We want the maximum zone-centre phonon frequency without LO shift of La2SeO2 (P-3m1) to be 383.36 cm⁻¹, within 0.60 cm⁻¹. The question is which biaxial strain in the (10-10) plane gives this. Calculations with PBEsol in VASP 6.6.1 answer it. Only the following settings can be computed: -0.5, 0, +0.5 and +1 %.

The first setting is 0 %. The value there is 386.70 cm⁻¹.

The value exceeds the target. A second point is needed to see the trend. At +0.5 % we get 383.03 cm⁻¹. This value is close enough to the target of 383.36 cm⁻¹. The search stops here.